The aim is to find which of 12 films with (110) faces has an ionisation energy of 6.337 eV, within 0.100 eV, calculating one candidate at a time with PBE in CP2K 2026.2. All structures come from an earlier relaxation with PBEsol.

Listed here is band gap for the candidates, as found in earlier calculations.

| candidate | crystal structure | film | band gap (eV) |
|---|---|---|---|
| In5Sb2As3(110) | – | 11 Å, Sb at the surface | 0.430 |
| Y2Si2O7(110) | C2/m | 16.1 Å | 4.345 |
| Mg3Zn2O5(110) | I4/mmm | 6.4 Å | 2.151 |
| SrCaPBr(110) | – | 9 Å, Ca at the surface | 0.868 |
| InP(110) | zinc blende | 12.5 Å | 1.127 |
| InBi(110) | zinc blende | 9.5 Å | 0.266 |
| CsRbNiF6(110) | F-43m | 9.2 Å | 1.581 |
| Cs2NiO2(110) | I4/mmm | 12.3 Å | 1.155 |
| In3As2P(110) | – | 13 Å, P at the surface | 0.593 |
| TaCrO4(110) | I4_1md | 7.0 Å | 1.043 |
| YSc3InN5(110) | I4mm | 6.9 Å | 0.892 |
| KInS2(110) | I-42d | 5.1 Å | 2.775 |

Among films with (110) faces, a larger band gap has mostly gone with a higher ionisation energy in earlier results, and the choice here follows this.

1. For the first candidate, KInS2(110), the ionisation energy comes out at 5.134 eV.
2. The value lies below the target. A candidate with a larger band gap is needed. Y2Si2O7(110), at 4.345 eV, gives 6.328 eV.

Here the result is within the tolerance around the target 6.337 eV, so this is the crystal sought.